Here is how I looked for the biaxial strain in the (0001) plane that brings the effective hole mass of YAlN2 (P3m1) to 1.68 mₑ, within 0.08 mₑ. All runs used LDA in VASP. The setup allows runs at -2, -1, 0 and +1 %, but not at any other setting.

First I tried -1 % and got 1.33 mₑ. It came out too low. To find out which way to go, I ran +1 % as well and got 2.60 mₑ.

A straight line through the last two runs reaches the target at about -0.4 %. The nearest setting available is 0 %, which gave 1.72 mₑ. This lands close enough to the target of 1.68 mₑ, and the search ended after three runs.